**Search over pressure for a target mean nearest-neighbour distance of AlGa3P4 (Amm2)**

This section records a search for the pressure at which the mean nearest-neighbour distance of AlGa3P4 (Amm2) equals 2.3194 Å to within 0.0020 Å. All runs used PBEsol in VASP. Only the settings 0, 1.5, 3, 4.5 and 6 GPa are open to calculation here.

The first run, at 3 GPa, gives 2.3311 Å. So far the value is too high. Since pressure usually brings the atoms closer together, I moved to 6 GPa, which gives 2.3089 Å.

A straight line through the last two runs reaches the target at about 4.6 GPa. The nearest setting available is 4.5 GPa, which gives 2.3196 Å. I accepted this value, since it lies within the tolerance, and made no further runs.